**Setting the pressure to reach a chosen volume per atom in InTe (rock salt)**

This section looks at the volume per atom of InTe (rock salt). We look for the pressure where it equals 26.57 Å³, within 0.10 Å³. All runs use PBEsol in VASP. Only the following settings are possible for the runs: 0, 1.5, 3 and 6 GPa.

At 0 GPa, the first run gives 29.21 Å³. It is known that pressure lowers the volume per atom. The current value is too high, so the next setting was 3 GPa. This run gave 27.70 Å³.

We draw a straight line through the last two results. It meets the target at about 5.2 GPa. So we run at 6 GPa, the closest available setting, and get 26.55 Å³. This is within the tolerance of the target, so the search ends.